Question: which of 11 crystals of space group C2/c has a band gap of 3.991 eV, within 0.200 eV? The band gap is calculated with r2SCAN in VASP, one candidate at a time.

Each candidate's mean atomic mass, known in advance, is given below.

| candidate | mean atomic mass (u) |
|---|---|
| Ti3CN2 | 30.6 |
| BaSrZrHfO6 | 59.1 |
| TiTaNbN3 | 60.6 |
| NbPO5 | 29.1 |
| NaZnBO3 | 24.5 |
| LaNbSe4 | 91.3 |
| CO2 | 14.7 |
| In2AuSn2 | 132.8 |
| CuSi2SnO6 | 33.4 |
| MgZn2 | 51.7 |
| YNbO4 | 41.0 |

Since earlier results for crystals of space group C2/c mostly pair a higher mean atomic mass with a smaller band gap, the search is guided by the mean atomic mass.

The first candidate is LaNbSe4. Its band gap comes out as 0.284 eV.

The result is below the target. A lower mean atomic mass is needed, so YNbO4 (41.0 u) comes next and gives 4.125 eV.

The search is over: this is the crystal sought. Total: two runs.